Band gap of MgCdSn2O6 (Pmn2_1) and the biaxial strain in the (001) plane required for a given value

Calculations with LDA in CP2K are carried out at several values of the biaxial strain in the (001) plane until the band gap of MgCdSn2O6 (Pmn2_1) lies within 0.010 eV of 1.219 eV. Before these calculations, the structures were relaxed with PBEsol. Results can be obtained at -1.5, -0.75, 0, +0.75 and +1.5 % and at no other setting.

The first calculation, at 0 %, yields 1.407 eV. Since the result is too high and its trend with the setting is not yet known, a further run follows at +0.75 %, with 1.316 eV. Linear estimation from the last two runs suggests +1.55 %. Taking the nearest available setting, +1.5 %, one obtains 1.225 eV. The setting +1.5 % gives 1.225 eV, which meets the target. In all, three runs were needed.